Runs with PBEsol in VASP 6.6.1 determine the pressure at which ZnSnO3 (R32) has a lattice parameter a of 5.2383 Å, within 0.0050 Å. Only the settings 0, 5, 10 and 15 GPa are available for this search.

A first run at 10 GPa returns 5.2021 Å.

The value so far is too low. Since pressure usually shortens the lattice parameters, the search moves to 5 GPa, which gives 5.2370 Å. This result is close enough to 5.2383 Å, and the search ends after two runs.